We search 10 crystals of space group Cmcm for a formation energy of -3.221 eV/atom, within 0.050 eV/atom. Each candidate is calculated in turn with SevenNet-0+D3(BJ) in SevenNet. We already know the mean atomic mass of every candidate. The values are listed here.

```json
[
  {"candidate": "K2SiO3", "mean atomic mass (u)": 25.71},
  {"candidate": "MgHf2O5", "mean atomic mass (u)": 57.66},
  {"candidate": "AgBF4", "mean atomic mass (u)": 32.45},
  {"candidate": "MgZr2O5", "mean atomic mass (u)": 35.84},
  {"candidate": "Li4GeO4", "mean atomic mass (u)": 18.27},
  {"candidate": "NaPF4", "mean atomic mass (u)": 21.66},
  {"candidate": "LiBF4", "mean atomic mass (u)": 15.62},
  {"candidate": "Li4GeS2O2", "mean atomic mass (u)": 21.83},
  {"candidate": "NaBF4", "mean atomic mass (u)": 18.30},
  {"candidate": "La3NbO7", "mean atomic mass (u)": 56.51}
]
```

Among crystals of space group Cmcm, earlier results link a higher mean atomic mass to a lower formation energy in most cases. This guides the search.

For LiBF4, the first candidate, the formation energy is -2.937 eV/atom. This is too high. So a crystal with a higher mean atomic mass is next: Li4GeS2O2, with a mean atomic mass of 21.83 u. It gives -1.541 eV/atom. For Li4GeS2O2, the value moved away from the target, contrary to the rule of thumb. The mean atomic mass alone does not decide the result. We continue. Since the result is too high, MgHf2O5 comes next. Its mean atomic mass of 57.66 u is higher. The calculation gives -3.401 eV/atom. From the last two results, a linear estimate gives a mean atomic mass of about 54.19 u. Among the remaining crystals, La3NbO7 is nearest, at 56.51 u. The calculation gives -3.376 eV/atom. The result is too low. We turn to a lower mean atomic mass and choose MgZr2O5 (35.84 u). It yields -3.220 eV/atom. The crystal matches the target within the tolerance. The search ends.